Which of 15 crystals of space group P-6m2 has an elastic constant C11 of 489.7 GPa, within 20.0 GPa, is examined here with PET-OMAD-S in UPET 0.3.1, the elastic constant C11 being calculated for one candidate at a time.

As a starting point, the volume per atom of each candidate, as determined in earlier calculations, is shown below.

| candidate | volume per atom (Å³) |
|---|---|
| Ge2SnC | 19.18 |
| AlGaPN | 15.34 |
| Ti4AlInC2 | 14.14 |
| Al3Ni | 14.19 |
| NiRh3 | 12.81 |
| La2Sc2Si3 | 27.97 |
| La2CdPtGe2 | 23.49 |
| ZrMoC2 | 11.16 |
| SiGe | 21.21 |
| Ba2Hf2P3Cl3 | 23.68 |
| Na2LiCuSe2 | 19.72 |
| Sc2Pb2P2C | 21.62 |
| Zr3HfN4 | 11.63 |
| LuMg6Hf | 22.26 |
| Li6ZnCu | 15.56 |

Among crystals of space group P-6m2, a larger volume per atom has been found in earlier results to go mostly with a lower elastic constant C11, and the selection was guided accordingly.

1. A value of 468.6 GPa is found for the first candidate, NiRh3.
2. The value is too low, and Zr3HfN4, having a smaller volume per atom of 11.63 Å³, is therefore examined. It gives 433.0 GPa.
3. Against the expected trend, Zr3HfN4 gives a value further from the target. Evidently the volume per atom is not the sole factor, and further candidates are examined. To raise the result, a crystal with a smaller volume per atom is selected: ZrMoC2 (11.16 Å³). Its calculation yields 477.2 GPa.

This crystal is therefore the one that was sought, and the search was concluded after three runs.